Goal: a volume per atom of 12.6 Å³ for HfFe2Si2 (Pbcm), within 0.1 Å³, by choice of biaxial strain in the (100) plane. The runs are done with PBE in VASP. The choice of settings is limited to -4.5, -3, -1.5 and 0 %.

We start at 0 % and obtain 13.1 Å³. So far the result is too high. We know that stretching a crystal usually gives it more volume. This points to -1.5 % as the next setting, which gives 12.8 Å³.

The last two runs define a line that meets the target near -2.5 %. Running at -3 %, the nearest setting, gives 12.6 Å³. The deviation from the target of 12.6 Å³ is within the tolerance, so no further runs are needed.